**Matching a wanted band gap among crystals that contain silicon**

We look for a crystal among 11 crystals that contain silicon with a band gap of 0.99 eV, to within 0.09 eV. Each run covers one candidate, with PBEsol in VASP. Earlier calculations give the following mean nearest-neighbour distance for the candidates:

| candidate | mean nearest-neighbour distance (Å) |
|---|---|
| NiPd2PtSi2Ge2 (Pm) | 2.408 |
| Si7Ge3SnC (Cm) | 2.239 |
| Cd3SiGe2N6 (C2/m) | 2.080 |
| YbSi (Cmcm) | 2.717 |
| Si5Sn2Pb (P-42m) | 2.478 |
| Si3SnO8 (P3) | 1.643 |
| ZnSiN2 (R-3m) | 1.986 |
| Li2HgSiTe3S (Cm) | 2.421 |
| HfTiMoSi6 (P2) | 2.548 |
| ZnInSiN3 (Cc) | 1.848 |
| HfSiGeN4 (Cc) | 1.796 |

For crystals that contain silicon, earlier results link a larger mean nearest-neighbour distance mostly to a smaller band gap. The next candidate is chosen accordingly.

The first candidate is ZnSiN2, with a band gap of 2.23 eV. Too high. We move to a larger mean nearest-neighbour distance and take NiPd2PtSi2Ge2 (2.408 Å), which gives 0.00 eV. A straight line through the last two results puts the target at a mean nearest-neighbour distance of about 2.221 Å. Of the remaining candidates, Si7Ge3SnC comes nearest (2.239 Å) and gives 0.00 eV. The value falls short, so we choose a smaller mean nearest-neighbour distance. Cd3SiGe2N6, with 2.080 Å, gives 0.67 eV. The search has ended without a match. The results so far and the search rule put the wanted mean nearest-neighbour distance between 1.986 Å and 2.080 Å, but no untried candidate falls in that range. The closest result came from Cd3SiGe2N6, with 0.67 eV.